At which pressure does the volume per atom of Sr3HfTi2O9 (P4/mmm) reach 12.45 Å³, within 0.03 Å³? Calculations with MACE-MPA-0 in MACE are used to find out. The accessible settings are limited to 0, 2.5, 5 and 7.5 GPa.

At 0 GPa, the starting point, the result is 12.95 Å³. It is established that pressure lowers the volume per atom. With the value so far too high, the search continues at 5 GPa. The result is 12.59 Å³.

By a linear estimate from the two most recent runs, the target lies at about 6.9 GPa. At 7.5 GPa, the nearest available setting, the result is 12.43 Å³. With the target at 12.45 Å³, the result falls within the tolerance. The search therefore stops.